Calculations with PBE in VASP 6.6.1 are used to find the strain along [110] under uniaxial stress at which Pd8PI (P-4) has a mean nearest-neighbour distance of 2.4095 Å, within 0.0002 Å. The workflow accepts -2, -1, 0, +1 and +2 % as settings and no others.

The search starts at -1 %, where the result is 2.4052 Å. It is known that stretching a crystal usually moves its atoms apart. As the value so far is too low, 0 % is the appropriate next setting. It yields 2.4088 Å. The result moved toward the target but fell short, so the next run is at +1 %, further on. It gives 2.4094 Å. This value is close enough to the target, and the search stops here.